Using PBEsol in VASP, we look for the biaxial strain in the (010) plane that brings the density of NbRuO4 (Cmmm) to 6.518 g/cm³, with a tolerance of 0.010 g/cm³. The available settings are limited to -1, -0.5, 0, +0.5 and +1 %.

The first run, at 0 %, gives 6.473 g/cm³. Our current value is too low, and stretching a crystal usually lowers its density. The search therefore moves to −0.5 %, which gives 6.521 g/cm³. This lies within the tolerance around the target of 6.518 g/cm³, and the search stops after two runs. To hit 6.518 g/cm³ exactly, interpolation between the runs suggests a setting of about −0.469 %.